Which biaxial strain in the (001) plane gives Hf2SiSnO8 (I-4m2) a volume per atom of 11.378 Å³? We accept results within 0.050 Å³. The calculations use SIESTA with LDA. Only a fixed set of settings can be used. These are -3, -1.5, 0, +1.5 and +3 %.

The first run, at −3 %, gives 11.152 Å³. The last run gives a value that is too low. The next setting follows from the fact that stretching a crystal usually gives it more volume. It is 0 %, and it gives 11.608 Å³. A straight line through the last two runs reaches the target at about −1.5 %. The nearest available setting is −1.5 %. It gives 11.375 Å³. This meets the target. The search is over after three runs.